We looked for the pressure that brings the density of YAlO3 (cubic perovskite) to 5.57 g/cm³, with a tolerance of 0.01 g/cm³, using PBEsol in GPAW 26.7.0. The calculations could be done at 0, 2.5, 5 and 7.5 GPa only.

The run at 2.5 GPa comes out at 5.51 g/cm³. So far the value is too low. We know that pressure raises the density, so the next step was 7.5 GPa, which gave 5.63 g/cm³. Following a straight line through the two latest points, the target should be at roughly 5.0 GPa. At 5 GPa, the closest setting available, we get 5.57 g/cm³. That is within the tolerance, so the search stops here.